Among 13 crystals of the NiAs type that contain arsenic, one with a density of states near the Fermi level of 0.13 states/eV per atom, within 0.02 states/eV per atom, is sought. Calculations use PBEsol in VASP, one candidate per run.

Candidate mean nearest-neighbour distances from earlier calculations are tabulated below.

```
candidate  mean nearest-neighbour distance (Å)
GaAs                                      2.66
TaAs                                      2.61
IrAs                                      2.55
VAs                                       2.47
RhAs                                      2.52
AlAs                                      2.62
CrAs                                      2.49
ScAs                                      2.74
GdAs                                      2.94
BAs                                       2.30
AsTe                                      2.94
FeAs                                      2.40
MoAs                                      2.54
```

Among crystals of the NiAs type that contain arsenic, mean nearest-neighbour distance and density of states near the Fermi level mostly move in opposite directions in earlier results: a larger mean nearest-neighbour distance goes with a lower density of states near the Fermi level. The search uses this.

Starting with FeAs, the calculated density of states near the Fermi level is 0.89 states/eV per atom. The result is above the target, so the next candidate has a larger mean nearest-neighbour distance: GdAs, at 2.94 Å. It gives 0.12 states/eV per atom. This is the crystal sought, and the search ends.